# Finding a crystal with a chosen minimum direct gap among crystals that contain rubidium

The question is which of 15 crystals that contain rubidium has a minimum direct gap of 5.77 eV, within 0.20 eV. The minimum direct gap is calculated with r2SCAN in the unnamed code, one candidate at a time.

The mean atomic mass of each candidate, known in advance, is listed here.

| candidate | structure | mean atomic mass (u) |
|---|---|---|
| CsRbO2 | Imm2 | 62.59 |
| Rb2IBrO6 | R3m | 47.37 |
| CsRbPb2Cl6 | Pmn2_1 | 84.55 |
| RbMgCl3 | P6_3/mmc | 43.22 |
| RbInTe2 | I4/mcm | 113.87 |
| RbKNb2O6 | P4/mmm | 40.64 |
| Rb5AgTe3 | P-62m | 102.00 |
| RbNbWO6 | Imma | 50.91 |
| RbLaS2 | R-3m | 72.12 |
| RbCdF3 | cubic perovskite | 50.97 |
| Rb3K3Bi2 | P-6m2 | 98.96 |
| Rb2PbO3 | Cmcm | 71.02 |
| Rb2As3 | Fmmm | 79.14 |
| Rb2P3 | Fmmm | 52.77 |
| RbCuSe | half-Heusler | 76.00 |

Among crystals that contain rubidium, a higher mean atomic mass has mostly gone together with a smaller minimum direct gap in earlier results, and we can use that to pick candidates.

1. Starting with Rb2PbO3, the result is 1.84 eV.
2. Too low. A lower mean atomic mass should help, so RbMgCl3 is next, with a mean atomic mass of 43.22 u, and it gives 5.87 eV.

So this crystal is the one, found after two runs.